It is to be determined which of 11 crystals of two elements reaches a transverse speed of sound of 3.993 km/s, with a tolerance of 0.090 km/s. The calculations are run one candidate at a time in GPAW 26.7.0, with LDA. Already available for all candidates is the mean atomic mass, as listed below.

\begin{tabular}{lrr}
\hline
candidate & structure & mean atomic mass (u) \\
\hline
CrN & rock salt & 33 \\
SiGe3 & P-4m2 & 61 \\
InNi & CsCl type & 87 \\
ScPd3 & Cu3Au type & 91 \\
Li2Zn & P6/mmm & 26 \\
Si3Sn & R-3m & 51 \\
CdO & wurtzite & 64 \\
ZrN & rock salt & 53 \\
Pd3Pb & Cu3Au type & 132 \\
Co2P & antifluorite & 50 \\
Pd3Ru & Cu3Au type & 105 \\
\hline
\end{tabular}

For crystals of two elements, earlier results indicate that the transverse speed of sound is mostly lower when the mean atomic mass is higher. This trend was applied when selecting candidates.

The first candidate is SiGe3, for which 3.406 km/s is obtained. The result is below the target. Co2P, whose mean atomic mass is lower (50 u), is calculated next, and 4.039 km/s is obtained. Since the result lies within the tolerance of the target, the search among the crystals is ended here, after two runs.